**Finding the biaxial strain in the (001) plane that gives AlBN2 (Pca2_1) the wanted in-plane stress**

This entry searches for the biaxial strain in the (001) plane at which the in-plane stress of AlBN2 (Pca2_1) is -8.04 GPa, allowing 2.00 GPa. PET-OMAD-S calculations in UPET supply the values. Runs are possible only at the following settings: -3, -1.5, +1.5 and +3 %.

The first run, at -3 %, gives -19.52 GPa. The value so far is too low. Since more stretching needs more tensile stress, the next run moves to -1.5 %, which gives -9.03 GPa. With this result inside the tolerance, the search is complete after two runs.